The question here is at which shear strain between [001] and [100] the mean nearest-neighbour distance of ZnCdHgS3 (Imm2) reaches 2.431 Å, within 0.001 Å. Calculations with Stillinger-Weber in LAMMPS answer it. Since the calculations can only be done at 0, +2.25, +4.5 and +6.75 %, the question really comes down to which of these settings gets closest.

At 0 %, the starting point, the result is 2.442 Å. Starting at an extreme setting has a useful consequence here: the value was too high, so every remaining candidate lies on the same side. The next run used +4.5 % and returned 2.433 Å. The value moved toward the target, though not far enough. Going further, to +6.75 %, gives 2.428 Å. Neither +4.5 % nor +6.75 % gives a value within the tolerance, although the target of 2.431 Å lies between their results and they are adjacent settings. The closest is +4.5 %, with 2.433 Å. A linear estimate places the target at about +5.4 %.